Which of 14 zinc vacancies has a defect formation energy of 1.494 eV, within 0.200 eV? The defect formation energy is calculated with MACE-MPA-0 in MACE, one candidate at a time. Earlier calculations have already determined the outward shift of the neighbours of each candidate. These values are listed here.

```
candidate   crystal structure                                      defect  mean outward shift of neighbours (Å)
Zn2CdO3                P6_3mc  Zn vacancy (site 1 of 2), cell of 47 atoms                                   0.2
ZnSiO3                   C2/m                Zn vacancy, cell of 29 atoms                                   0.1
ZnCuAgPt                 Pmm2                Zn vacancy, cell of 31 atoms                                   0.0
Mg3Zn3SeS5               P3m1  Zn vacancy (site 2 of 3), cell of 47 atoms                                   0.1
MnZnS2                     Cm                Zn vacancy, cell of 31 atoms                                   0.0
Zn4SiSnO8                 I-4                Zn vacancy, cell of 27 atoms                                   0.1
ZnAg3                P6_3/mmc                Zn vacancy, cell of 23 atoms                                   0.0
Mn2ZnSe4               spinel                Zn vacancy, cell of 27 atoms                                   0.0
MgZn7O8                  Amm2  Zn vacancy (site 2 of 4), cell of 31 atoms                                   0.2
ZnCdO2                   P3m1  Zn vacancy (site 3 of 3), cell of 35 atoms                                   0.4
ScZnInO4                  R3m                Zn vacancy, cell of 27 atoms                                   0.2
Mg2ZnO3                    Cc                Zn vacancy, cell of 35 atoms                                   0.2
MgZnSn2O6                  R3                Zn vacancy, cell of 39 atoms                                   0.1
Zn2CdTe3                 P3m1  Zn vacancy (site 2 of 2), cell of 23 atoms                                  -0.1
```

Earlier results for zinc vacancies show that those with a larger outward shift of the neighbours mostly have a higher defect formation energy. This guides the choice of candidates. The calculation for the Zn vacancy in MgZnSn2O6, the first candidate, gives a defect formation energy of 4.808 eV. The result is above the target. The next candidate should have a smaller outward shift of the neighbours, and the Zn vacancy in Zn2CdTe3 (outward shift of the neighbours -0.1 Å) gives 1.633 eV. Its result lies within the tolerance, so this is the crystal that was looked for.